The aim is to find which of 9 crystals that contain tin has a Debye temperature of 493 K, to within 10 K. The Debye temperature is calculated for one candidate at a time with PET-OMat-S in UPET.

The table below lists the known mean atomic mass of each candidate.

```
candidate          mean atomic mass (u)
Cu2Au2SnSb (I4mm)                   127
Ge7Sn5 (R3)                          92
Ni2AuSn (Cmcm)                      108
ZnSnH6 (Imma)                        24
InNiAuSn (P3m1)                     122
Cu5PdSn2 (Pmm2)                      83
CuAgAu2Sn2 (Cmcm)                   134
MnCoSn2O6 (R3)                       45
Si4GeSn2C5 (Cm)                      40
```

Previous results show a tendency, within crystals that contain tin, for a higher mean atomic mass to go with a lower Debye temperature. This informs the order in which candidates are examined.

First to be calculated is Cu2Au2SnSb, with a Debye temperature of 192 K. Since the result is below the target, MnCoSn2O6 is chosen next for its lower mean atomic mass of 45 u. Its result is 493 K. This is the crystal that was sought, and the search ends here.